I wanted to find the share of In replaced by Al at which GaIn2Sb2P (I-4m2) has a volume per atom of 26.586 Å³, give or take 0.200 Å³, and used PBEsol in the unnamed plane-wave code to get there. I can only run the calculations at 0, 25, 50, 75 and 100 %, so the answer has to come from one of those settings.

My first run was at 100 %, which gives 25.758 Å³. A run at one limit of the range gave a value that is too low. The search can only move inward from there. Next comes 50 %, with a result of 27.424 Å³. Linearly, the last two runs point to about 75 %. I used 75 %, the nearest available setting, which comes out at 26.572 Å³. That falls inside the tolerance, and the search took three runs in total.